The question is which of 15 crystals of space group Cm reaches a volume per atom of 16.748 Å³, to within 0.800 Å³. Each candidate is calculated in turn using LDA in VASP. The mean atomic mass is already known for each candidate and is listed in the table below.

| candidate | mean atomic mass (u) |
|---|---|
| MgZn2O3 | 34 |
| TiZnMoO6 | 34 |
| MoSiGe | 66 |
| Al5GaSb3P3 | 55 |
| AlGa2InP4 | 51 |
| ZnCd3Te4 | 114 |
| Sn2SeS3 | 69 |
| TaVSb2O10 | 45 |
| AlIn2As2P | 73 |
| Co4Ni2Ir | 78 |
| GaInCd3GeO8 | 52 |
| Sc3AlGaIn3N8 | 43 |
| Hg7Te5Se2 | 157 |
| Pd8Ge4Sn3Pb | 107 |
| Ga3AlN4 | 37 |

Among crystals of space group Cm, a higher mean atomic mass has mostly come with a larger volume per atom in earlier results. The search used this to decide which candidate to try.

For the first candidate, Co4Ni2Ir, the result is 10.658 Å³. This is too low, so a crystal with a higher mean atomic mass is next: Pd8Ge4Sn3Pb, whose mean atomic mass is 107 u. It gives 17.198 Å³. The search stopped here, since this crystal gives the required value within the tolerance.